The aim is to find the pressure at which NbMoN2 (P-3m1) has a mean nearest-neighbour distance of 2.166 Å, to within 0.001 Å. The runs use WC in SIESTA. We can only run the calculations at 0, 5, 10 and 15 GPa.

First setting: 15 GPa. Result: 2.158 Å. The current value is too low. From physics, pressure usually brings the atoms closer together. That points us to 5 GPa, and the run gives 2.175 Å. A straight line through the last two runs reaches the target at about 10.3 GPa. The nearest available setting is 10 GPa, which gives 2.166 Å. The value lies within the tolerance of the target, so no further runs are needed.